Which biaxial strain in the (110) plane gives LaIn2Sn (P4/mmm) a volume per atom of 27.647 Å³, within 0.030 Å³? Runs with PBE in VASP 6.6.1 are carried out until this is settled. Only the settings 0, +0.5, +1 and +1.5 % can be used in the calculations.

A first calculation is made at +0.5 %. The result is 27.830 Å³. Because the current value is too high and stretching a crystal usually gives it more volume, the setting is moved accordingly. The run at 0 % gives 27.663 Å³. Since this is within the tolerance, the search is complete.